# Band gap across crystals of space group C2: search for a target value

Candidates come from a set of 13 crystals of space group C2, and PBE calculations in GPAW give the band gap of each in turn until one reaches 0.6 eV, within 0.1 eV. Earlier calculations give the mean nearest-neighbour distance of each candidate, as listed below.

```
candidate      mean nearest-neighbour distance (Å)
LuInSi2O7                                     1.75
HfSi5Ge6                                      2.45
CdSi2SnO7                                     1.74
Hf3WSi2                                       2.65
MgZn3Cd2O6                                    2.03
Si11Ge                                        2.37
GePb2O6                                       1.96
ZnCu4HgSi2Se8                                 2.40
Nb6AsP5                                       2.54
K2FeCoSe4                                     2.61
ScInSi2O7                                     1.74
SiGe3S8                                       2.20
In2Cu2Se3S                                    2.42
```

For crystals of space group C2, earlier results indicate that the mean nearest-neighbour distance and the band gap mostly move in opposite directions. The search therefore picks candidates by their mean nearest-neighbour distance.

First, we calculate Nb6AsP5 and obtain 0.0 eV. The result lies below the target. We move to a smaller mean nearest-neighbour distance and take ZnCu4HgSi2Se8 (2.40 Å), which yields 0.3 eV. The last two results suggest, by a linear estimate, a mean nearest-neighbour distance of about 2.26 Å, so the next candidate is SiGe3S8 (2.20 Å). Its result is 1.6 eV. Joining the last two results by a straight line gives a mean nearest-neighbour distance of roughly 2.35 Å. We take Si11Ge (2.37 Å), the nearest candidate left, and obtain 0.6 eV. This meets the target of 0.6 eV, and the search stops after four runs.